### Finding the pressure that gives Ru2SiGe (P2_1) the wanted lattice parameter b

Question: which pressure brings the lattice parameter b of Ru2SiGe (P2_1) to 4.7301 Å, within 0.0020 Å? We use PET-OMAD-S calculations in UPET to find out. Pick the setting from this list: 0, 1.5, 3 and 4.5 GPa. Other values cannot be run.

The first run is at 1.5 GPa. It gives 4.7418 Å. So far the result is too high. We use a known fact here: pressure usually shortens the lattice parameters. This points to 3 GPa, which gives 4.7295 Å.

This lies within the tolerance. The search took two runs. By interpolation between the runs, the value 4.7301 Å lies at about 2.93 GPa.